At which biaxial strain in the (0001) plane does the minimum direct gap of Rb2SnF6 (P-3m1) come to 6.13 eV, within 0.01 eV? We determine this with r2SCAN in VASP. We use crystal structures that were relaxed beforehand with PBE. Calculations are possible at 0, +1, +2 and +3 % and at no intermediate or further settings.

Our first run uses 0 % and returns 6.17 eV. A first result above the target at the outermost setting leaves only one direction open. The search therefore turns to +1 % and finds 6.12 eV. The run at +1 % gives 6.12 eV, which meets the target of 6.13 eV. The search takes two runs.